### A screen of crystals that contain titanium by volume per atom

Which of 14 crystals that contain titanium has a volume per atom of 16.245 Å³, within 0.200 Å³? The volume per atom is calculated with vdW-DF3-opt2 in Quantum ESPRESSO, one candidate at a time.

Each candidate's mean atomic mass is known from the start and appears in the following table.

| candidate | structure | mean atomic mass (u) |
|---|---|---|
| Ti2Pb2O5 | P4/mmm | 65.6 |
| Sr2TiSnO6 | I4/m | 43.8 |
| Ti3C2 | P-3m1 | 33.5 |
| TiNi6Si4 | P-6m2 | 46.6 |
| Ti2Al | P6_3/mmc | 40.9 |
| TiTaMoC3 | P3m1 | 60.1 |
| Ti2NiPtGe2 | P-4m2 | 82.5 |
| Sr2Ti2O5 | P4/mmm | 39.0 |
| ZrTi3Ge2 | I4mm | 63.3 |
| Ti3Ru2W | P4/mmm | 88.3 |
| Ti3TaCu2 | P4/mmm | 75.3 |
| Ti3TaGe2 | I4mm | 78.3 |
| ZrTiSe4 | P2/m | 75.8 |
| TiPtGe | half-Heusler | 105.2 |

Earlier data on crystals that contain titanium show a tendency that helps here. Those with a higher mean atomic mass mostly also have a larger volume per atom, and the next candidate is chosen accordingly. We begin with Ti3TaGe2. Its volume per atom comes out as 15.975 Å³. Because this is too low, we try Ti2NiPtGe2, which has a higher mean atomic mass (82.5 u), and obtain 16.163 Å³. This is close enough to 16.245 Å³, so this crystal is the answer to the search.